# Finding a crystal with a chosen lattice parameter a among crystals of the CsCl type

The aim is to find, among 12 crystals of the CsCl type, one with a lattice parameter a of 3.903 Å within 0.040 Å. Candidates are calculated one at a time with MACE-MPA-0 in MACE 0.3.16.

The table below gives the known mean atomic mass of every candidate.

```json
[
  {"candidate": "LiPd", "mean atomic mass (u)": 56.7},
  {"candidate": "MgMn", "mean atomic mass (u)": 39.6},
  {"candidate": "ZrNi", "mean atomic mass (u)": 75.0},
  {"candidate": "EuMg", "mean atomic mass (u)": 88.1},
  {"candidate": "GaNi", "mean atomic mass (u)": 64.2},
  {"candidate": "BeAl", "mean atomic mass (u)": 18.0},
  {"candidate": "LaHg", "mean atomic mass (u)": 169.8},
  {"candidate": "GdZn", "mean atomic mass (u)": 111.3},
  {"candidate": "LiAu", "mean atomic mass (u)": 102.0},
  {"candidate": "TaAl", "mean atomic mass (u)": 104.0},
  {"candidate": "HfV", "mean atomic mass (u)": 114.7},
  {"candidate": "IrSi", "mean atomic mass (u)": 110.2}
]
```

Previous calculations on crystals of the CsCl type show a tendency for the lattice parameter a to be larger when the mean atomic mass is higher, and this informs the selection.

The search begins with MgMn. Its lattice parameter a is calculated as 3.232 Å.

The result falls short of the target, so the search turns to a higher mean atomic mass. With GdZn, whose mean atomic mass is 111.3 u, the value is 3.611 Å.

By a linear estimate from the last two results, the target corresponds to a mean atomic mass of about 166.5 u. The nearest remaining candidate is LaHg, at 169.8 u. It gives 3.920 Å.

The crystal therefore meets the requirement, and the search stops after three runs.